### Finding the pressure that gives InCuO2 (P6_3/mmc) a chosen band gap

We look for the pressure at which the band gap of InCuO2 (P6_3/mmc) reaches 1.759 eV within 0.010 eV, and answer this with HSE06 calculations in VASP 6.6.1. We use crystal structures that were relaxed beforehand with PBEsol. The available settings are 0, 2, 4 and 8 GPa, and no others.

At 0 GPa, the first run yields 1.702 eV. A first result below the target at the outermost setting leaves only one direction open. The search therefore turns to 2 GPa and finds 1.762 eV.

With this value inside the tolerance, no further run is needed. The runs, interpolated, give about 1.90 GPa for exactly 1.759 eV.